Search over the pressure for VFeNiSi (I-4m2), target lattice parameter c 5.445 Å, tolerance 0.007 Å. Method PBE, program VASP. Only the following settings are open for runs: 0, 4, 8, 12 and 16 GPa.

Starting at 0 GPa, the result is 5.519 Å. The value is too high. Pressure usually shortens the lattice parameters, so the search moves to 4 GPa, which gives 5.479 Å. A straight line through the last two runs reaches the target at about 7.4 GPa. Nearest available setting 8 GPa: 5.444 Å. That meets the target 5.445 Å within tolerance. Search stopped after three runs.

All runs described above are listed below in the order they were made.

```
pressure (GPa)  c (Å)
0               5.519
4               5.479
8               5.444
```